# Which share of V replaced by Ta gives the wanted density for NbV3Se8 (C2/m)

Target: a density of 5.94 g/cm³ for NbV3Se8 (C2/m), within 0.09 g/cm³. The setting to vary is the share of V replaced by Ta. All runs use r2SCAN in the unnamed code. The search is limited to 0, 33.3, 66.7 and 100 %. Runs cannot be made at any other setting.

The search starts at 66.7 %. The result is 7.09 g/cm³. That is too high. The direction is not yet known. A second run goes at 100 %. It gives 7.82 g/cm³. A linear estimate from the last two runs points to about 14 %. The closest setting that can be used is 0 %. The result there is 5.94 g/cm³. That is close enough to 5.94 g/cm³. No further runs are needed.

The following table gathers every run from the text. Each appears in the order it was made.

| share replaced (%) | density (g/cm³) |
|---|---|
| 66.7 | 7.09 |
| 100 | 7.82 |
| 0 | 5.94 |